Among 9 crystals of two elements, the aim is one with a band gap of 2.63 eV, within 0.20 eV. Candidates are calculated one after another with LDA+U in VASP.

Previous calculations provide the volume per atom for all candidates, as follows:

\begin{tabular}{lr}
\hline
candidate & volume per atom (Å³) \\
\hline
Sc2O3 (P-3m1) & 10.5 \\
ZrO2 (I4\_1/amd) & 14.0 \\
TiO2 (P4\_2/mnm) & 10.5 \\
GdP (rock salt) & 22.3 \\
ScIn3 (Cu3Au type) & 21.3 \\
MgO (rock salt) & 9.0 \\
VCl2 (CdI2 type) & 20.7 \\
GdSb (rock salt) & 28.7 \\
LaIn3 (Cu3Au type) & 25.3 \\
\hline
\end{tabular}

For crystals of two elements, earlier results show a smaller band gap mostly in those with a larger volume per atom. The search follows this.

LaIn3 comes first. The calculation gives 0.00 eV. The value is too low, so a smaller volume per atom is needed. ZrO2, at 14.0 Å³, gives 3.89 eV. Above the target. ScIn3 has a larger volume per atom, 21.3 Å³, and gives 0.00 eV. Below the target. VCl2 has a smaller volume per atom, 20.7 Å³, and gives 2.50 eV. This is the crystal in question. The search is finished after four runs.